## Finding the share of As replaced by N at which GaAs (zinc blende) reaches a set longitudinal speed of sound

We look for the share of As replaced by N that brings the longitudinal speed of sound of GaAs (zinc blende) to 5.661 km/s, within 0.100 km/s, calculating each setting with PET-OMAD-S in UPET 0.3.1. The settings available for the runs are 0, 25, 50, 75 and 100 %, and no others.

The search opens with a run at 0 %, which gives 4.637 km/s. The value from the first run, made at the extreme setting, is too low. With only one direction left, we take 25 % next. The result is 5.076 km/s. A straight line through the last two runs reaches the target at about 58 %. The nearest available setting is 50 %, which gives 5.679 km/s. That result is close enough to the target of 5.661 km/s, and we stop after three runs.